Which share of In replaced by Al brings the lattice parameter b of GaIn5Se6 (single layer) to 20.05 Å, give or take 0.06 Å? Runs with PBEsol in GPAW 26.7.0 settle it. The available runs cover 0, 40, 60, 80 and 100 % and nothing in between.

We start at 80 % and obtain 19.59 Å. This falls short of the target, but with only one result the direction is unclear. A second run at 40 % gives 20.02 Å. This result falls inside the tolerance, and the search stops here.